## A search of crystals of four elements for a specified effective electron mass

Among 16 crystals of four elements, we look for an effective electron mass of 0.677 mₑ, within 0.060 mₑ, by computing one candidate at a time with TASK in GPAW 26.7.0. The geometries stem from an earlier relaxation at the r2SCAN level.

Earlier calculations give the following values of band gap for the candidates.

```
candidate    structure  band gap (eV)
Mg2HfGeO6           R3           6.11
Mg2SiGeN4          I-4           4.93
Rb2Mg2SbP         P4mm           2.79
SrCaHf2O6         Imm2           5.58
Al2GaInSb4       P-4m2           1.21
In2CdSnAs4       I-42m           0.47
ZrSiGe2O8           Pm           2.76
HfTiPt2S8         C2/m           0.70
Sc2GeTe2Se2      I-4m2           0.93
Mg3ZnSeS3         Pmm2           4.68
Tl3AsSe2S           Cm           1.73
Cd4TeSe2S           Cm           1.76
Ca2SiGeN4          I-4           5.28
NbAlSi2O8        I-4m2           4.05
Si2GeSnO8          P-1           4.28
MgWPb2O6         Fm-3m           3.31
```

For crystals of four elements, a larger band gap mostly goes with a larger effective electron mass in earlier results. We use this trend to choose the next candidate. For Mg2HfGeO6, the first candidate, the calculation gives 0.892 mₑ. The value exceeds the target. We therefore choose Ca2SiGeN4, whose band gap is smaller at 5.28 eV, and obtain 1.709 mₑ. With Ca2SiGeN4, the value moves the wrong way, which shows that factors besides the band gap matter. We proceed with further candidates. Since the result is too high, the next candidate has a smaller band gap. Tl3AsSe2S (1.73 eV) gives 0.409 mₑ. From a straight line through the two most recent results, the target corresponds to a band gap of about 2.46 eV. The closest remaining crystal is ZrSiGe2O8 (2.76 eV), with a result of 0.643 mₑ. This crystal is therefore the one we look for, and the search ends.